Which of 11 point defects in crystals that contain platinum has a defect formation energy of 2.6 eV, within 0.1 eV? Candidates are calculated one at a time with PBEsol in GPAW 26.7.0.

Outward shifts of the neighbours for each candidate, from earlier calculations:

```
candidate    crystal structure                                                                        defect  mean outward shift of neighbours (Å)
Al4CuPt                   I422                                           Cu-on-Al antisite, cell of 24 atoms                                   0.0
TiPtGe                   I-4m2  Ti-on-Ge antisite, +0.8% biaxial strain in the (001) plane, cell of 24 atoms                                  -0.1
Ti4PdPt3Ge4              P-43m                                           Pd-on-Ge antisite, cell of 24 atoms                                   0.1
Pt2Ge                    P-62m                                   Pt vacancy (10-fold site), cell of 26 atoms                                  -0.1
Al6CuPt2                 P-3m1                                                  Cu vacancy, cell of 35 atoms                                   0.0
NiPtF6                     R-3                                           Pt-on-Ni antisite, cell of 32 atoms                                   0.1
Ti2Ga2PtRh               P-6m2                                           Ga-on-Ti antisite, cell of 36 atoms                                   0.0
ScTaGa2Pt2              Pmc2_1                                    Pt vacancy (4-fold site), cell of 23 atoms                                  -0.6
Al2Pt             antifluorite                                                  Pt vacancy, cell of 23 atoms                                   0.0
Sr2AgPtAs2               P-6m2                                           Pt-on-Ag antisite, cell of 24 atoms                                  -0.1
CuPtSn2                  P-6m2                                   Sn vacancy (next to 6 Pt), cell of 31 atoms                                   0.0
```

Previous data on point defects in crystals that contain platinum link a larger outward shift of the neighbours to a higher defect formation energy in most cases, and that steers which candidate comes next.

Starting with the Ti-on-Ge antisite in TiPtGe, the result is 2.1 eV.

Since this falls short, a candidate with a larger outward shift of the neighbours is chosen: the Cu-on-Al antisite in Al4CuPt (0.0 Å), which returns 0.8 eV.

Against expectation, the Cu-on-Al antisite in Al4CuPt lands further from the target. Clearly outward shift of the neighbours is not the only factor, and the search continues. With the value too low, the Pd-on-Ge antisite in Ti4PdPt3Ge4 comes next for its larger outward shift of the neighbours of 0.1 Å, and it gives 2.6 eV.

This is the crystal we were looking for, so the search stops here.